**Target Debye temperature: candidates from crystals of two elements**

The question is which of 14 crystals of two elements has a Debye temperature of 306.2 K, to within 20.0 K. The Debye temperature is calculated for one candidate at a time with MACE-MPA-0 in MACE. Values of volume per atom already calculated for the candidates:

| candidate | volume per atom (Å³) |
|---|---|
| CuPt (P4/mmm) | 13.85 |
| TiO2 (Fd-3m) | 24.87 |
| Co3Rh (Cu3Au type) | 11.98 |
| HfNb3 (P2/m) | 19.20 |
| NbS (I4_1md) | 15.52 |
| Ni5Pd (C2/m) | 11.76 |
| Al2Fe (I4/mmm) | 12.43 |
| VO2 (rutile) | 10.34 |
| InTe (Pnnm) | 33.90 |
| LuMg (CsCl type) | 26.01 |
| ZrSn2 (Cmcm) | 23.08 |
| NiH (rock salt) | 6.47 |
| CoCu3 (Imm2) | 11.71 |
| SmGd (NiAs type) | 33.15 |

For crystals of two elements, earlier data show a lower Debye temperature mostly accompanying a larger volume per atom. That trend informs which candidate comes next. A first run on NiH returns a Debye temperature of 500.5 K. As the result is above the target, the next candidate should have a larger volume per atom. NbS, at 15.52 Å³, comes out at 486.9 K. Since that is too high, TiO2 is run next for its larger volume per atom (24.87 Å³). It gives 305.4 K. That is the one. Three runs in all.